A sequence of runs with r2SCAN in GPAW is carried out to identify the biaxial strain in its plane at which the film height of MoTeS (single layer) equals 3.323 Å within 0.005 Å. The settings considered here are restricted to -2, -1, 0, +1 and +2 %.

A first calculation at -2 % gives 3.396 Å. Since the result at the outermost setting already exceeded the target, only settings on one side were left. The calculation was then repeated with 0 %, which gave 3.346 Å.

A linear estimate from the last two runs places the target near +0.9 %. The closest setting available is +1 %, and it yields 3.323 Å. This lies within the tolerance, and the search was concluded after three runs.

All runs described above are listed in the table below in the order in which they were performed.

```
strain (%)  height (Å)
-2               3.396
0                3.346
1                3.323
```